Calculations with HSE06, performed in VASP 6.6.1, are used to locate the thickness of a film with (10-10) faces at which LiI (wurtzite) has a minimum direct gap of 5.44 eV, within 0.02 eV. The geometries were not optimised in these calculations but taken from an earlier relaxation with PBE. Calculations are available only at the following settings: 4, 7.9, 11.9 and 15.8 Å.

A first calculation at 11.9 Å yields 5.37 eV. Because the value is below the target and its trend is not yet known, the next run is placed at 7.9 Å. It gives 5.44 eV. The result falls within the tolerance, which concludes the search.